At which biaxial strain in the (0001) plane does Bi2SbTe3 (P3m1) reach a strain normal to the plane of 2.24 %, within 0.20 %? We settle this with PBE+D3(BJ) calculations done in VASP. We can run the calculation at -2, -1, +1 and +2 %, but not at settings between these values.

Our first calculation was done at −1 %. It gives 1.12 %.

Our current value was too low. Physics helps here: a crystal that is stretched in a plane usually gets thinner across it. That fixes the side of the next setting, −2 %, and the run there gave 2.25 %.

That meets the target of 2.24 % within the tolerance, which ends the search after two runs.

An interpolation between the runs puts the exact value of 2.24 % at about −1.99 %.